At which biaxial strain in the (10-10) plane does the volume per atom of Si5Ge7 (P3m1) reach 22.7 Å³, within 0.1 Å³? Calculations with r2SCAN in GPAW answer this. The search is limited to the settings -3, -1.5, 0, +1.5 and +3 %, since runs are possible there and nowhere else.

At 0 %, the first value is 21.7 Å³. So far the result is too low. It is known that stretching a crystal usually gives it more volume. This points to +3 % as the next setting, which gives 22.7 Å³. This is within the tolerance, and the search ends after two runs.